Target: electron affinity of 3.747 eV for NaCaLaI6 (P312), within 0.007 eV. Setting to vary: thickness of a film with (11-20) faces. Calculations with PBE in VASP 6.6.1. We can compute at 4, 7.9, 11.9 and 15.9 Å and at no other settings.

At 7.9 Å the value is 3.869 eV.

Over the target. A second setting is needed, 4 Å. Result is 3.742 eV. Close enough to 3.747 eV. Search done after two runs.